Matching a target band gap within crystals of space group P-4m2

The search covers 12 crystals of space group P-4m2 for a band gap of 2.19 eV, within 0.10 eV. Each candidate is run separately with r2SCANh in VASP. The geometries used here were relaxed with PBEsol beforehand.

The table gives the known mean atomic mass for every candidate.

| candidate | mean atomic mass (u) |
|---|---|
| ScInN2 | 46.9 |
| HfSnO4 | 60.2 |
| GaInAs2 | 83.6 |
| MgZnCd2O4 | 47.3 |
| ScAlN2 | 25.0 |
| CaZnO2 | 34.4 |
| Zn2TeSe | 84.3 |
| HfGeO4 | 52.5 |
| HgCdTe2 | 142.1 |
| ZnCdO2 | 52.4 |
| HgCdSe2 | 117.7 |
| Zn2SeS | 60.4 |

Earlier results for crystals of space group P-4m2 show that a higher mean atomic mass mostly goes with a smaller band gap, which guides the choice.

HfSnO4 comes first. Its band gap is 3.29 eV.

This is too high. The next candidate should have a higher mean atomic mass. Zn2TeSe, at 84.3 u, gives 2.12 eV.

The result meets the target of 2.19 eV, which ends the search with this crystal.